Finding the biaxial strain in the (001) plane at which TiO2 (I4_1/amd) has the wanted minimum direct gap

The question for TiO2 (I4_1/amd) is at which biaxial strain in the (001) plane its minimum direct gap reaches 2.38 eV, within 0.01 eV. We answer it with LDA calculations in CP2K 2026.2. We did not relax the structures with the same method. They had been relaxed with PBEsol before these calculations. Only the settings -1.5, -0.75, 0, +0.75 and +1.5 % are available for runs.

A first run at -1.5 % yields 2.44 eV.

The first run already used the setting at the end of the range, and its value came out too high. Only settings on one side remain, so the next run used 0 %, which gave 2.33 eV.

Drawing a straight line through the last two results puts the target at roughly -0.68 %. The next run was therefore at -0.75 %, the nearest available setting, and gives 2.38 eV.

This result is inside the tolerance, so the search is complete.